Finding a target band gap among crystals that contain lithium

This memo tracks a search through 9 crystals that contain lithium for a band gap of 3.45 eV, within 0.10 eV. Each candidate is run separately with AM05 in SIESTA. We did not relax the structures in this step. That had already been done with r2SCAN. The mean atomic mass of each candidate is already known and is listed below.

| candidate | structure | mean atomic mass (u) |
|---|---|---|
| LiGaSiO4 | C2/m | 24 |
| LiLaSb2O7 | I-4m2 | 46 |
| LiBO2 | P2_1/c | 12 |
| SrLiO2 | P4/mmm | 32 |
| LiPd2Sn | Heusler | 85 |
| LiLaNb2O7 | I-4m2 | 40 |
| LiNbO3 | R3c | 30 |
| LiLaTa2O7 | I-4m2 | 56 |
| NaLiB2C2 | P-6m2 | 13 |

For crystals that contain lithium, earlier results point to a trend: as the mean atomic mass goes up, the band gap mostly goes down. So a higher mean atomic mass suggests a smaller band gap, and we pick accordingly.

1. We start with LiBO2. Its band gap is 5.85 eV.
2. Above target, so on to LiLaSb2O7, where the mean atomic mass is higher (46 u). It gives 0.00 eV.
3. A straight line through the last two results puts the target at a mean atomic mass of about 26 u. Of the crystals left, LiGaSiO4 comes nearest, at 24 u, and it gives 3.46 eV.

That matches the target of 3.45 eV, and the search ends with this crystal.